Finding the pressure that gives HfTiPb2O6 (P4/mmm) a set lattice parameter a

Find, with MACE-MPA-0 in MACE, the pressure that gives HfTiPb2O6 (P4/mmm) a lattice parameter a of 3.988 Å within 0.006 Å. The calculations can be run at 0, 5, 10, 15 and 20 GPa and at no other setting.

The run at 10 GPa comes out at 4.014 Å.

Value too high. Since pressure usually shortens the lattice parameters, next: 15 GPa, giving 3.984 Å.

The result is close enough to 3.988 Å, so the search is complete after two runs.